The aim was to find the strain along [001] under uniaxial stress at which the mean nearest-neighbour distance of WMo5C6 (Amm2) reached 2.1883 Å, within 0.0004 Å. This was determined by calculations with TPSS in VASP 6.6.1. The runs were restricted to the following settings: -1.5, -1, -0.5 and 0 %.

The run at 0 % came first and gave 2.1967 Å. The value so far was too high. Since stretching a crystal usually moves its atoms apart, the next run used −0.5 %, which gave 2.1943 Å. A linear estimate from the last two runs gave about −1.75 %, and the calculation was therefore made at −1.5 %, the nearest setting, yielding 2.1881 Å. This met the tolerance, and the search stopped after three runs.

Each of the runs described above appears in the table below, in the order in which it was made.

| strain (%) | mean nearest-neighbour distance (Å) |
|---|---|
| 0 | 2.1967 |
| −0.5 | 2.1943 |
| −1.5 | 2.1881 |